Finding a crystal with a given effective hole mass among crystals that contain gallium

Which of 8 crystals that contain gallium has an effective hole mass of 0.13 mₑ, within 0.02 mₑ? To answer this, TPSS calculations are run in VASP 6.6.1 on one candidate after another. Earlier calculations provide the minimum direct gap of each candidate, and the table below summarises them.

```
candidate           minimum direct gap (eV)
AlGa5N6 (R3)                           2.13
GaAlP2 (R3m)                           1.95
YSc2GaN4 (R-3m)                        1.49
GaAs (zinc blende)                     0.43
Ga3B2N5 (I-4m2)                        2.74
Ga2Si2O7 (C2/m)                        3.76
Ga5As4P (Cm)                           0.69
Al2Ga3InP6 (P3m1)                      1.08
```

Earlier results for crystals that contain gallium indicate that a larger minimum direct gap mostly goes together with a larger effective hole mass. The choice of candidates was based on this.

The first candidate is GaAs, and its effective hole mass comes out as 0.07 mₑ. The value falls short of the target, and the search therefore moves to a larger minimum direct gap. For Ga5As4P, with a minimum direct gap of 0.69 eV, the result is 0.12 mₑ. This crystal therefore meets the target of 0.13 mₑ, and no further candidates need to be examined.